## The biaxial strain in the (100) plane at which LuYSi2O7 (C2/m) reaches a chosen minimum direct gap

The task is to find the biaxial strain in the (100) plane at which LuYSi2O7 (C2/m) has a minimum direct gap of 5.24 eV, to within 0.01 eV. The minimum direct gap is calculated with r2SCAN+rVV10 in VASP 6.6.1. The structures used here come from an earlier relaxation with r2SCAN. The available settings are -1.5, -1, -0.5 and 0 %, and no other values can be run.

At −1.5 %, the first calculation gives 5.38 eV. Next comes −1 %, which gives 5.33 eV. It is chosen because the first run, made at the extreme setting, gave a value that was too high, so only settings on the opposite side are left to try. A straight line through the last two runs reaches the target at about −0.10 %. The nearest available setting is 0 %, which gives 5.24 eV. That result is close enough to 5.24 eV, and the search stops after three runs.